We searched for the pressure that brings the lattice parameter c of SiO2 (P3_121) to 5.320 Å within 0.010 Å, calculating each setting with PBE in Quantum ESPRESSO. The available runs are restricted to 0, 3, 6 and 9 GPa, and intermediate settings were not computed.

Starting at 0 GPa, we obtain 5.508 Å.
It is known that pressure usually shortens the lattice parameters. As the value so far is too high, the search turned to 3 GPa, where the result was 5.395 Å.
By a linear estimate from the last two results the target lies near 5.0 GPa, so the next run was at 6 GPa, the closest available, giving 5.326 Å.
With this the target of 5.320 Å is met within the tolerance, and the search is complete.

Taken together, the runs described above are shown in the table below in the sequence in which they were done.

| pressure (GPa) | c (Å) |
|---|---|
| 0 | 5.508 |
| 3 | 5.395 |
| 6 | 5.326 |